## The surface energy of films with (11-20) faces that contain sulfur: a search for a set value

The task is to find a crystal with a surface energy of 0.32 J/m², within 0.01 J/m². There are 11 films with (11-20) faces that contain sulfur to choose from. We calculate them one by one with PET-MAD-S 1.6+D3(BJ) in UPET.

Earlier calculations give the mean nearest-neighbour distance of each candidate. The table below lists them.

```
candidate           crystal structure   film  mean nearest-neighbour distance (Å)
CdZnS2(11-20)                    P3m1  5.9 Å                               2.3281
ZnS(11-20)                     P6_3mc  9.5 Å                               2.2772
Al2CS(11-20)                     P3m1  3.4 Å                               1.9458
ZnCd2SeS2(11-20)                 P3m1  8.3 Å                               2.4001
Zn2Cd3Te3S2(11-20)                R3m  4.3 Å                               2.4950
Zn2TeS(11-20)                     R3m  6.2 Å                               2.3574
Zn3Cd2S5(11-20)                   R3m  3.9 Å                               2.2887
Zn3Se2S(11-20)                   P3m1  6.0 Å                               2.3316
In2CS(11-20)                     P3m1  3.8 Å                               2.1912
KBiS2(11-20)                     R-3m  8.2 Å                               2.7168
NaS(11-20)                   P6_3/mmc  8.9 Å                               2.4515
```

Among films with (11-20) faces that contain sulfur, a larger mean nearest-neighbour distance mostly goes with a lower surface energy. Earlier results show this. It guides our choice.

The first candidate is Zn2TeS(11-20). Its surface energy comes out as 0.50 J/m².

The result is too high. A crystal with a larger mean nearest-neighbour distance should help. We choose Zn2Cd3Te3S2(11-20), at 2.4950 Å, and get 0.31 J/m².

With this crystal the search is complete.